### Finding the biaxial strain in the (010) plane that gives NiCu5Sn2 (Amm2) a chosen mean nearest-neighbour distance

At which biaxial strain in the (010) plane does the mean nearest-neighbour distance of NiCu5Sn2 (Amm2) reach 2.5748 Å, within 0.0008 Å? Calculations with r2SCAN in VASP 6.6.1 answer this. Calculations are available only at -3, -2, -1 and 0 %.

A first run at 0 % yields 2.5774 Å.

-1 % comes next and gives 2.5771 Å. It was chosen because the value so far is too high and stretching a crystal usually moves its atoms apart.

The target is still further on, so -2 % comes next. It gives 2.5729 Å.

The neighbouring settings -2 % and -1 % bracket the target of 2.5748 Å, but neither result lies within the tolerance. The closest is -2 %, with 2.5729 Å. A straight line between the two results reaches the target at about -1.5 %.